**Selecting from films that contain germanium by work function**

PBE calculations in VASP, one candidate at a time, are used to find which of 14 films that contain germanium reaches a work function of 5.14 eV within 0.05 eV. The mean nearest-neighbour distance of each candidate is known from earlier calculations, as listed below.

| candidate | crystal structure | film | mean nearest-neighbour distance (Å) |
|---|---|---|---|
| CoGe(100) | C2/m | 17.4 Å | 2.380 |
| Ti5Si8Ge2(010) | – | 10 Å, Ge at the surface | 2.534 |
| Ni2SiGe(100) | P2_1 | 9.3 Å | 2.353 |
| Ni3Si2Ge(001) | – | 8 Å, Ge at the surface | 2.297 |
| ZrTiSi2Ge2(100) | C2 | 4.4 Å | 2.507 |
| Si2GeC(11-20) | R3m | 6.8 Å | 2.008 |
| PdPtSiGe(100) | Pmn2_1 | 5.4 Å | 2.434 |
| ZrSiGe(010) | Fdd2 | 11.4 Å | 2.639 |
| Ni3PdSiGe(010) | P2_1/m | 5.6 Å | 2.366 |
| LaMn2Ge2(101) | I4/mmm | 7.6 Å | 2.547 |
| SrAlGe(11-20) | P-6m2 | 6.5 Å | 2.761 |
| Ta3Si4Ge2(001) | C2 | 20.0 Å | 2.602 |
| NiPdGe2(110) | Pmm2 | 4.8 Å | 2.447 |
| ZnGeN2(10-10) | R-3m | 3.5 Å | 1.925 |

Guided by earlier results, in which films that contain germanium with a larger mean nearest-neighbour distance mostly show a smaller work function, the search proceeds accordingly. The calculation begins with NiPdGe2(110) and yields 4.64 eV. Too low. A smaller mean nearest-neighbour distance is needed, so Ni3Si2Ge(001) (mean nearest-neighbour distance 2.297 Å) is calculated, giving 4.51 eV. The step to Ni3Si2Ge(001) went the wrong way, showing that the mean nearest-neighbour distance is not all that counts. We continue. To raise the result, the next candidate has a smaller mean nearest-neighbour distance: ZnGeN2(10-10) at 1.925 Å, yielding 5.11 eV. The search stops here: this is the crystal sought.